## Adjustment of share of As replaced by P to a target lattice parameter c in Al3Ga2InAs6 (Cm)

The target is a lattice parameter c of 9.381 Å for Al3Ga2InAs6 (Cm), with a tolerance of 0.020 Å. The share of As replaced by P is varied between runs, each calculated with PET-OMat-S in UPET 0.3.1. At settings other than 0, 16.7, 66.7, 83.3 and 100 %, no runs could be done.

Starting at 66.7 %, one obtains 9.520 Å. As the value is too high and its dependence on the setting is not yet known, a second calculation is performed at 100 %. It yields 9.389 Å. The deviation from the target is now within the tolerance, and the search is concluded.